At which biaxial strain in the (0001) plane does the minimum direct gap of BaAlGeH (P3m1) reach 1.83 eV, to within 0.02 eV? Calculations with HSE06@PBE in GPAW can answer that. These values rest on structures that had already been relaxed with a different method, PBEsol. The calculations can only be run at a fixed set of settings: -2, -1, 0, +1 and +2 %.

To begin with, a calculation at 0 % yields 1.72 eV. Since the result falls short and one run cannot tell the direction, another run at +2 % is made. The result is 1.53 eV.

A linear estimate puts the target at about -1.2 %. With -1 % as the closest available setting, the calculation returns 1.78 eV. Going by a straight line through the last two runs, the target should be near -1.6 %. The nearest setting, -2 %, produces 1.83 eV. With that, the target of 1.83 eV is met within the tolerance after four runs.